**The defect formation energy across silicon vacancies in crystals that contain tin and how to locate a target value**

Using UPET with PET-OMAD-S, we calculate the defect formation energy of one candidate at a time until one of the 9 silicon vacancies in crystals that contain tin comes within 0.10 eV of 0.91 eV. Earlier calculations provide the outward shift of the neighbours for all candidates, listed here.

| candidate | crystal structure | defect | mean outward shift of neighbours (Å) |
|---|---|---|---|
| Si5GeSn6 | Cm | Si vacancy (site 1 of 5), cell of 23 atoms | -0.46 |
| Si7Ge4Sn | Cm | Si vacancy (site 6 of 7), cell of 23 atoms | -0.42 |
| Si5Sn3 | P3m1 | Si vacancy (site 4 of 5), cell of 31 atoms | -0.49 |
| SiGe2Sn | Pmm2 | Si vacancy, cell of 31 atoms | -0.40 |
| Si7Sn | P-4m2 | Si vacancy (site 3 of 4), cell of 31 atoms | -0.31 |
| Si10GeSn | Cm | Si vacancy (site 8 of 10), cell of 35 atoms | -0.39 |
| SiGe2Sn3 | P3m1 | Si vacancy, cell of 23 atoms | -0.47 |
| Si5Sn | P2_1/m | Si vacancy (site 1 of 5), cell of 23 atoms | -0.46 |
| Si2GeSnC2 | P3m1 | Si vacancy (next to 4 Ge), cell of 35 atoms | -0.41 |

We can use what is known about silicon vacancies in crystals that contain tin. In earlier results, those with a larger outward shift of the neighbours mostly had a higher defect formation energy, and we choose the next candidate accordingly.

The search starts at the Si vacancy in Si7Sn, and the defect formation energy we obtain is 3.29 eV. That is too high, so we turn to a crystal with a smaller outward shift of the neighbours: the Si vacancy in SiGe2Sn, with -0.40 Å. It gives 1.38 eV. Fitting a straight line through the last two points, we aim for an outward shift of the neighbours of about -0.42 Å. That leads us to the Si vacancy in Si7Ge4Sn (-0.42 Å), which gives 1.59 eV. This is a reminder that outward shift of the neighbours is only a guide. The result for the Si vacancy in Si7Ge4Sn went the wrong way, and the search goes on. To bring the result down, we pick a crystal with a smaller outward shift of the neighbours, namely the Si vacancy in Si5GeSn6 at -0.46 Å. The calculation gives 0.95 eV. So this crystal fits the target within the tolerance, and we stop here.